We look for the biaxial strain in the (001) plane that brings the volume per atom of Co2PdPt (Pmmm) to 13.23 Å³, with a tolerance of 0.03 Å³. The calculations use PET-OMat-S as implemented in UPET. The calculations are limited to a fixed set of settings, namely -1.5, -0.75, 0, +0.75 and +1.5 %.

The first run, at 0 %, gives 13.37 Å³.

It is well established that stretching a crystal usually gives it more volume. With the current value too high, the sensible next choice is −0.75 %, and it yields 13.22 Å³. That is within the tolerance, so the search stops here.